This section determines the biaxial strain in the (001) plane at which the volume per atom of Hf2Ge (I4/mcm) reaches 18.60 Å³, within 0.06 Å³, using PET-OMAD-S calculations in UPET. Runs can be carried out at -2.4, -1.2, 0, +1.2 and +2.4 %, and at no other setting.

A first calculation at -2.4 % yields 18.33 Å³.

It is known that stretching a crystal usually gives it more volume. As the result so far is too low, the search moves to -1.2 %, where the value is 18.57 Å³.

The run at -1.2 % gives 18.57 Å³, which meets the target of 18.60 Å³. The search required two runs.